For Ag (fcc), we search for the share of Ag replaced by Pd that gives a longitudinal speed of sound of 3.68 km/s within 0.05 km/s. The calculations use EAM in LAMMPS 22 Jul 2025. Only the settings 0, 25, 50, 75 and 100 % are open to calculation.

We start at 75 % and obtain 4.43 km/s. Since the result is too high and one run does not fix the direction, a second run follows at 25 %. It gives 3.84 km/s. From a linear estimate through the last two runs, the target lies at about 11 %. The closest setting we can use is 0 %, which gives 3.71 km/s. The result meets the target within the tolerance, and the search stops after three runs.